Using PBEsol in VASP, we look for the biaxial strain in the (010) plane that brings the volume per atom of ScInSi2O7 (C2) to 11.60 Å³, within 0.02 Å³. Keep in mind that the settings are fixed in advance. Only -2, -1, 0, +1 and +2 % can be used.

A first calculation at 0 % yields 11.80 Å³.
At this point the value is too high. It is known that stretching a crystal usually gives it more volume, so the search moves to -1 %. The result there is 11.69 Å³.
The last two runs define a straight line, which crosses the target at about -1.8 %. At -2 %, the nearest available setting, the result is 11.59 Å³.
That is close enough to 11.60 Å³, and no further runs are needed.